### Finding the biaxial strain in the (0001) plane at which HfTiNi2O6 (R3) reaches a target volume per atom

This search varies the biaxial strain in the (0001) plane for HfTiNi2O6 (R3) until its volume per atom comes within 0.02 Å³ of 10.37 Å³. Each run uses PBEsol in Quantum ESPRESSO 7.5. Runs are possible only at -1.6, -0.8, 0, +0.8 and +1.6 %.

The first try uses 0 % and yields 10.40 Å³. The current result is too high. It is known that stretching a crystal usually gives it more volume. This points to -1.6 %, which gives 10.23 Å³.

With the target between the values at -1.6 % and 0 %, the next setting is -0.8 %, between the two. It yields 10.31 Å³. The target, 10.37 Å³, falls between two neighbouring settings, -0.8 % and 0 %. Neither result lies within the tolerance, so no setting fits. 0 % comes nearest with 10.40 Å³. By linear interpolation, the target corresponds to about -0.27 %.